Which of the 10 films with (001) faces has an ionisation energy of 7.84 eV, within 0.10 eV, is found by calculating candidates in turn with PBE+D3 in CP2K 2026.2. The geometries come from an earlier relaxation with PBE. Earlier calculations give the band gap for each candidate, as listed below.

```
candidate      crystal structure                    film  band gap (eV)
Si5S2O8(001)                   –   9 Å, S at the surface          2.826
KClO4(001)                  Pnma                  11.2 Å          5.401
Si5Te2O8(001)                  –  9 Å, Te at the surface          1.515
ZnAs(001)                   Pbca                   7.6 Å          0.853
AlPO4(001)                  P2_1                   9.0 Å          3.702
Si5Se2O8(001)                  –  9 Å, Se at the surface          2.374
AgP2(001)                 P2_1/c                  14.5 Å          0.299
SiGeO4(001)                 P2_1                  21.4 Å          2.648
SiO2(001)                      –   9 Å, O at the surface          3.508
SrSnO3(001)                 Pnma                   5.8 Å          1.893
```

Within films with (001) faces, earlier results show that candidates with a larger band gap mostly have a higher ionisation energy. The next candidate is chosen accordingly. The search begins with Si5Se2O8(001), which gives 6.43 eV. Too low. Next is a crystal with a larger band gap, namely AlPO4(001) (3.702 eV), which gives 7.81 eV. This is the crystal that was looked for. The search took two runs.